Finding the strain along [100] under uniaxial stress at which AlMo (Cmmm) reaches a target minimum optical phonon frequency

Which strain along [100] under uniaxial stress gives AlMo (Cmmm) a minimum optical phonon frequency of 114.13 cm⁻¹? We accept results within 2.00 cm⁻¹. The calculations use GPAW with r2SCAN. The choice is limited to 0, +1.5, +3 and +4.5 %. A run at a setting in between is not possible.

The first setting is 0 %. It gives 91.67 cm⁻¹. The first run already sat at an end of the range and came out too low. So the search can only move in one direction. We try +3 % next. It gives 115.12 cm⁻¹. The value matches 114.13 cm⁻¹ within the tolerance, and no further run is needed. To hit 114.13 cm⁻¹ exactly, the setting would be about +2.87 %, interpolated between the runs.